### Biaxial strain in the (0001) plane and the mean nearest-neighbour distance of Ga2AsN (P3m1)

The aim of this series of runs is to find the biaxial strain in the (0001) plane at which the mean nearest-neighbour distance of Ga2AsN (P3m1) reaches 2.124 Å, within 0.001 Å. Each run is a PBEsol calculation in VASP 6.6.1. The settings available for runs are -2.4, -1.2, 0, +1.2 and +2.4 %, and each run uses exactly one of them.

The first run, at −1.2 %, gives 2.109 Å. The result up to here was too low. Given that stretching a crystal usually moves its atoms apart, the appropriate next setting was 0 %, and it gave 2.114 Å. According to a linear estimate based on the last two runs, the target is reached at about +2.4 %. The nearest available setting is +2.4 %, where the result is 2.124 Å. That result lies close enough to the target of 2.124 Å, and no further runs were needed.

For reference, the following table gives each of these runs in the sequence in which they were performed.

| strain (%) | mean nearest-neighbour distance (Å) |
|---|---|
| −1.2 | 2.109 |
| 0 | 2.114 |
| 2.4 | 2.124 |